### GaInP2 (P3m1): matching a target strain normal to the plane through the biaxial strain in the (0001) plane

The task was to find the biaxial strain in the (0001) plane that brought the strain normal to the plane of GaInP2 (P3m1) to -0.88 %, within 0.20 %. Each run was a GFN1-xTB calculation done in tblite 0.8.0. We could only run calculations at -3, -1.5, +1.5 and +3 %, so we limited the search to these settings.

Our first run was at -3 %. It gave 1.79 %. At this point the value was too high. We knew that a crystal that is stretched in a plane usually gets thinner across it, so we chose +1.5 % as the next setting, on the side that this pointed to. It gave -0.82 %. That was close enough, and the search ended here.